### Identifying a crystal with a given effective hole mass among crystals that contain aluminium

For 11 crystals that contain aluminium, the effective hole mass is computed candidate by candidate with PBEsol in the unnamed plane-wave code until one reaches 0.48 mₑ within 0.02 mₑ. The band gap of the candidates, known from previous calculations, is listed below.

```
candidate      structure  band gap (eV)
MgAl4As4Se           R3m            1.3
Al2Ga3InN6          P31m            2.1
AlGaInN3          P6_3mc            0.9
SrAlGaS4          P4/nbm            2.5
Al2GaInSb2AsP         Cm            0.6
Al4GaAs5              Cm            1.3
LuYAl2O6          P4/mmm            2.9
Al3GaIn2N6          P3m1            0.8
Al5Sb3P2             R3m            0.3
Al5As2P3            Imm2            1.2
Al2GaInN4          P-42m            1.9
```

Previous results for crystals that contain aluminium establish a tendency for the effective hole mass to be larger where the band gap is larger. The search makes use of this.

The first candidate, Al4GaAs5, gives an effective hole mass of 0.20 mₑ.

The value falls short of the target. Al2Ga3InN6, whose band gap is larger at 2.1 eV, is calculated next. It gives 0.50 mₑ.

This crystal meets the criterion. The search ends after two runs.